### Finding the share of Cu replaced by Ag that gives Cu2O (Pn-3m) a target transverse speed of sound

The question here is which share of Cu replaced by Ag brings the transverse speed of sound of Cu2O (Pn-3m) to 0.89 km/s within 0.02 km/s, and we address it with MACE-MPA-0 in MACE 0.3.16. Because the runs could be performed only at 0, 25, 50 and 100 %, the search for the wanted value is restricted to these settings.

The first run, at 50 %, gives 0.78 km/s. Since the value is too low and one point gives no direction, we try 25 % next, which yields 0.90 km/s. This lies within the tolerance, so the search ends here.